### Finding the biaxial strain in the (001) plane that gives SnPb4Se5 (I4/mmm) a set density

This section looks at the density of SnPb4Se5 (I4/mmm). We look for the biaxial strain in the (001) plane where it equals 7.086 g/cm³, within 0.020 g/cm³. All runs use LAK in VASP. Only the following settings are possible for the runs: -2, -1, 0, +1 and +2 %.

At 0 %, the first run gives 7.196 g/cm³. It is known that stretching a crystal usually lowers its density. The current value is too high, so the next setting was +1 %. This run gave 7.074 g/cm³. This result is within the tolerance. The search took two runs in total.